Candidates come from a set of 9 crystals of space group Pm-3m, and r2SCAN+rVV10 calculations in the unnamed code give the bulk modulus of each in turn until one reaches 73 GPa, within 9 GPa. The table below collects the formation energy of the candidates from earlier calculations.

| candidate | formation energy (eV/atom) |
|---|---|
| SnPb3Te4 | -0.44 |
| Yb3SnO | -1.84 |
| Ca3SnO | -1.85 |
| Mg3SnO | -1.17 |
| Ti4CN3 | -1.82 |
| Sn3PbTe4 | -0.33 |
| Ti4C3N | -1.34 |
| Mg3ZnO4 | -2.67 |
| SnPb3O | -0.33 |

Among crystals of space group Pm-3m, a higher formation energy mostly goes with a lower bulk modulus, according to earlier results. The search uses this to choose among the candidates.

A calculation on Ti4C3N opens the search and returns 278 GPa. The result lies above the target. We move to a higher formation energy and take Sn3PbTe4 (-0.33 eV/atom), which yields 46 GPa. We next calculate SnPb3Te4, whose formation energy of -0.44 eV/atom lies nearest to the estimate of about -0.45 eV/atom from a straight line through the last two results. It gives 45 GPa. With SnPb3Te4, the result moves the wrong way despite the rule of thumb. Other factors besides the formation energy matter, and the search goes on. To bring the result up toward the target, we choose a lower formation energy: Mg3SnO with -1.17 eV/atom, giving 80 GPa. The search therefore ends with this crystal as the one sought.